# Setting the strain along [110] under uniaxial stress to obtain a given mean nearest-neighbour distance for CdSe (zinc blende)

To find where the mean nearest-neighbour distance of CdSe (zinc blende) equals 2.654 Å within 0.001 Å, we vary the strain along [110] under uniaxial stress and calculate each setting with optB86b-vdW in VASP. We compute this quantity only at -3, -1.5, 0, +1.5 and +3 %.

The first run, at 0 %, gives 2.663 Å.

So far the value is too high. The known trend that stretching a crystal usually moves its atoms apart points toward -1.5 %, and the run there produces 2.658 Å.

A linear estimate from the last two runs puts the target near -2.7 %, so we run at -3 %, the closest available setting, and obtain 2.654 Å.

We reach the target at -3 %, where the calculation gives 2.654 Å.

The following table collects every run in the order we carried it out.

```
strain (%),mean nearest-neighbour distance (Å)
0,2.663
-1.5,2.658
-3,2.654
```